Which of 11 crystals that contain nickel has a density of states near the Fermi level of 1.522 states/eV per atom, within 0.040 states/eV per atom? To answer this, the density of states near the Fermi level is computed for each candidate in turn, with vdW-DF-cx in SIESTA 5.4.2. These calculations used structures relaxed in advance with PBE.

For each candidate, the mean atomic mass is known in advance. The values are:

| candidate | mean atomic mass (u) |
|---|---|
| CrNiC2O6 (R-3) | 23.07 |
| Al5Ni2Cu2Ir (Cm) | 57.16 |
| ZrHfNi6B (P4mm) | 70.30 |
| FeNi3 (Cu3Au type) | 57.98 |
| NiSi (P2_13) | 43.39 |
| CoNi3Pd2 (Amm2) | 74.64 |
| Co2NiRu3 (P-3m1) | 79.96 |
| Fe3Ni4Hg (Pmmm) | 75.36 |
| AlNiCu2 (Cmmm) | 53.19 |
| Ni3Pt2 (C2/m) | 113.25 |
| FeNiC2O6 (R-3) | 23.46 |

The choice was guided by a trend found in earlier results for crystals that contain nickel: where the mean atomic mass is higher, the density of states near the Fermi level is mostly higher as well.

AlNiCu2 is calculated first and gives 0.517 states/eV per atom.

This result is too low, so a crystal with a higher mean atomic mass is taken next: Ni3Pt2, with 113.25 u. It gives 1.533 states/eV per atom.

As the result lies within the tolerance, the search ended with this crystal.